This brief seeks the biaxial strain in the (001) plane that brings the volume per atom of Al2GaInN4 (Pm) to 12.462 Å³ within 0.030 Å³, using PET-OMat-S in UPET 0.3.1. The available settings are limited to -1, 0, +1 and +2 %.

A first run at 0 % yields 12.139 Å³.

Current value: too low. As stretching a crystal usually gives it more volume, the search turns to +2 %, which returns 12.476 Å³. That is close enough to 12.462 Å³, and the search finishes here.